The question considered here is which share of Cl replaced by I gives CsPbCl3 (cubic perovskite) a volume per atom of 46.928 Å³, to within 0.700 Å³. It is answered with PBE calculations carried out in Quantum ESPRESSO 7.5. The set of settings at which calculations were possible is limited to 0, 33.3, 66.7 and 100 %.

A first run is made at 0 %, giving 37.840 Å³.
A value that is too low at an extreme setting leaves only one direction open. Accordingly, 66.7 % was examined next, and it gave 47.288 Å³.
This value meets the target of 46.928 Å³ within the tolerance, so no further runs are required.